This section looks for one among 13 crystals that contain tantalum with a mean nearest-neighbour distance of 2.01 Å, within 0.02 Å. Candidates are calculated one at a time with SCAN in VASP. The table lists each candidate with its mean atomic mass, which is already known.

| candidate | structure | mean atomic mass (u) |
|---|---|---|
| TaNbGe | P3m1 | 115 |
| Ta3Sb | Pm-3n | 166 |
| TiTaSi | P4/nmm | 86 |
| TaPt | P4/nmm | 188 |
| TiTa2N | P4/nmm | 106 |
| TaVSi | P4/nmm | 87 |
| TaNbCN | P4/mmm | 75 |
| TaHgO3 | cubic perovskite | 86 |
| TaCo2Si2 | I4/mmm | 71 |
| TaS | NiAs type | 107 |
| TaAl2 | P6/mmm | 78 |
| TaCo6W | P-6m2 | 90 |
| LuTaO4 | P2_1 | 70 |

The choice is guided by earlier results. For crystals that contain tantalum, those with a higher mean atomic mass mostly show a larger mean nearest-neighbour distance.

1. TaAl2 is the first candidate. Its mean nearest-neighbour distance is 2.64 Å.
2. The result is too high. The next candidate is TaCo2Si2, with a lower mean atomic mass of 71 u. It gives 2.30 Å.
3. The value is too high. So the search moves to a lower mean atomic mass. The next candidate is LuTaO4 (70 u), which gives 2.02 Å.

LuTaO4 gives 2.02 Å, which meets the target.